The aim is to find which of 14 crystals of two elements has a maximum zone-centre phonon frequency without LO shift of 678.9 cm⁻¹ within 20.0 cm⁻¹. Calculations with revPBE in GPAW treat the candidates one after the other. Earlier calculations give the following values of mean nearest-neighbour distance for the candidates.

```
candidate           mean nearest-neighbour distance (Å)
Si7Sn (P-43m)                                    2.4261
AlRu (CsCl type)                                 2.6155
InF3 (ReO3 type)                                 2.1066
CoSi2 (fluorite)                                 2.3359
CuRu (P4/mmm)                                    2.5678
BSb (zinc blende)                                2.2904
Al2Mo (I4/mmm)                                   2.7046
Hf2Pd (I4/mmm)                                   2.9099
VAl2 (P6/mmm)                                    2.5923
Al2Ru (I4/mmm)                                   2.6199
BaF2 (fluorite)                                  2.7500
SnO2 (P4_2/nmc)                                  2.0463
GeSn (zinc blende)                               2.7078
InSb (zinc blende)                               2.8866
```

The choice of candidates follows a trend seen in earlier results for crystals of two elements. In these, a larger mean nearest-neighbour distance usually comes with a lower maximum zone-centre phonon frequency without LO shift.

Our first calculation, for InSb, gives 162.2 cm⁻¹. This is too low, so we turn to a crystal with a smaller mean nearest-neighbour distance: SnO2, with a mean nearest-neighbour distance of 2.0463 Å, gives 679.9 cm⁻¹. This crystal fulfils the criterion, which concludes the search.